Among 11 crystals that contain gallium, one with a volume per atom of 12.32 Å³, within 0.60 Å³, is sought. Calculations use LDA in VASP 6.6.1, one candidate per run. Mean atomic mass is already known for each candidate:

| candidate | mean atomic mass (u) |
|---|---|
| AlGa2SbN4 (Pm) | 43.03 |
| GaAgO2 (R-3m) | 52.40 |
| Ga6SbN5 (Cm) | 50.84 |
| GaIn2As3 (I-4m2) | 87.35 |
| ScAl6Ga3In2P12 (P1) | 42.39 |
| GaIn2As3 (Imm2) | 87.35 |
| Ga2O3 (Cc) | 37.49 |
| GaAlAs2 (R3m) | 61.64 |
| Ga4InN5 (R3m) | 46.37 |
| AlGaO3 (Cm) | 28.94 |
| GaBN2 (P-62m) | 27.14 |

For crystals that contain gallium, earlier results link a higher mean atomic mass to a larger volume per atom in most cases. This trend guides which candidate comes next.

First run: GaIn2As3 (Imm2), giving 25.59 Å³. The value is too high. AlGa2SbN4, whose mean atomic mass is lower at 43.03 u, gives 12.16 Å³. With this result inside the tolerance, this crystal is the answer. The search ends.